For AlN (P6_3/mmc), we search for the thickness of a film with (11-20) faces that brings the ionisation energy to 4.888 eV, accepting any result within 0.020 eV. All runs use r2SCAN+D3(BJ) in the unnamed code. Runs are available at 5, 6.6, 8.3 and 9.9 Å and at no other settings.

The first run, at 9.9 Å, gives 4.805 eV. With the starting setting at the edge of what is available and its result below the target, the search can only proceed in one direction. It moves to 6.6 Å, where the calculation returns 5.042 eV. We next run at 8.3 Å, which lies between 6.6 Å and 9.9 Å, since the target falls between their results. The outcome is 4.887 eV. That is within the tolerance, and the search stops here, after three runs in total.